The question: at which strain along [001] under uniaxial stress does the volume per atom of Li2Te (antifluorite) reach 23.170 Å³, within 0.010 Å³? We answer it with PBE calculations in Quantum ESPRESSO. The available settings are 0, +0.75, +1.5 and +2.25 %. No other values can be run.

We start at 0 %. The result is 22.918 Å³. The value so far is too low. Since stretching a crystal usually gives it more volume, the next setting is +1.5 %. It gives 23.089 Å³. From the last two runs, a linear estimate gives about +2.21 %. The closest setting we can use is +2.25 %. This gives 23.176 Å³. That is close enough to 23.170 Å³. We stop here.